Which biaxial strain in the (0001) plane gives GaBN2 (P3m1) an in-plane stress of 8.17 GPa? A deviation of up to 0.90 GPa is accepted. The in-plane stress is calculated with MACE-MPA-0 in MACE 0.3.16. The choice of setting is limited to -2, -1, +1 and +2 %.

The first setting tried is +1 %. It yields 4.07 GPa.

The value so far is too low. Since more stretching needs more tensile stress, the next setting is +2 %. It gives 7.94 GPa.

The target is 8.17 GPa, and this result lies within the tolerance. We stop here.